Which biaxial strain in the (100) plane gives HfSi2Ge4SnO16 (Cm) a minimum direct gap of 3.521 eV, allowing 0.030 eV? The answer comes from calculations with r2SCAN, run in VASP. Runs can only be done at -3, -2, -1 and 0 %. Nothing in between is available.

The first run, at 0 %, gives 2.897 eV.

Run 1 was at an end of the available range. The value was too low. The search continues on the one remaining side. Setting −2 % gives 3.295 eV.

A straight line through the two latest runs crosses the target at about −3.1 %. The run at −3 %, nearest to this, gives 3.538 eV.

This meets the tolerance, which ends the search after three runs.